Here is the search for a density of states near the Fermi level of 0.52 states/eV per atom, within 0.02 states/eV per atom, among 13 crystals of space group P-6m2 that contain selenium. Each candidate was calculated in turn with r2SCAN+rVV10 in VASP. Relaxation of the structures was done earlier, with PBE+D3(BJ). The mean atomic mass was already known for every candidate, as listed below.

| candidate | mean atomic mass (u) |
|---|---|
| SnSeS | 76.6 |
| VReSe4 | 92.2 |
| VAsSe4 | 73.6 |
| VSeS | 54.0 |
| NbReSe2S2 | 83.5 |
| HfTeSe | 128.4 |
| ZrReSe4 | 98.9 |
| TaWSe4 | 113.4 |
| NbTeSe | 99.8 |
| NbMoSe4 | 84.1 |
| TiMoSe4 | 76.6 |
| TiMoSe2S2 | 61.0 |
| NbWSe2S2 | 83.1 |

To choose, I relied on what earlier results show for crystals of space group P-6m2 that contain selenium: where the mean atomic mass is higher, the density of states near the Fermi level is mostly higher too.

TiMoSe4 came first and gave 0.17 states/eV per atom. Since the result was too low, I moved to a crystal with a higher mean atomic mass, NbTeSe (99.8 u), and got 1.01 states/eV per atom. A linear estimate from the last two results gives a mean atomic mass of about 86.3 u. The nearest candidate still left was NbMoSe4 (84.1 u), which gave 0.45 states/eV per atom. To bring the value up, I chose VReSe4, with a higher mean atomic mass of 92.2 u, and it gave 0.53 states/eV per atom. Since this is within the tolerance, this crystal is the answer, found after four runs.